### Matching a wanted mean nearest-neighbour distance in TaNbV (Imma) by changing the biaxial strain in the (001) plane

At what biaxial strain in the (001) plane does TaNbV (Imma) reach a mean nearest-neighbour distance of 2.7195 Å, to within 0.0010 Å? I run PET-OMat-S calculations in UPET 0.3.1 to answer that. I can run the calculations at -2.25, -1.5, -0.75 and 0 % and at no other settings.

The first result, at 0 %, is 2.7459 Å. The value so far is too high. Since stretching a crystal usually moves its atoms apart, I move to -0.75 %, which gives 2.7417 Å. The value moves toward the target without reaching it, so I go on to -1.5 % and get 2.7307 Å. A straight line through the last two runs reaches the target at about -2.26 %. The nearest setting available is -2.25 %, and it gives 2.7193 Å. That result is close enough to 2.7195 Å, and the search ends after four runs.